# Which biaxial strain in the (100) plane gives Si7Ge9 (Pm) the wanted mean nearest-neighbour distance

The goal is the biaxial strain in the (100) plane that brings the mean nearest-neighbour distance of Si7Ge9 (Pm) to 2.405 Å, with a tolerance of 0.003 Å. The runs use PBEsol in GPAW. The available runs cover -2.4, -1.2, 0, +1.2 and +2.4 % and no other settings.

The search begins at −2.4 %, with a result of 2.360 Å. Because stretching a crystal usually moves its atoms apart, a result that is too low points to 0 % as the next setting. That run gives 2.390 Å.

From a linear estimate on the last two points, the target lies at about +1.2 %. The run at the nearest setting, +1.2 %, gives 2.403 Å. The result matches the target of 2.405 Å within the tolerance, and the search stops after three runs.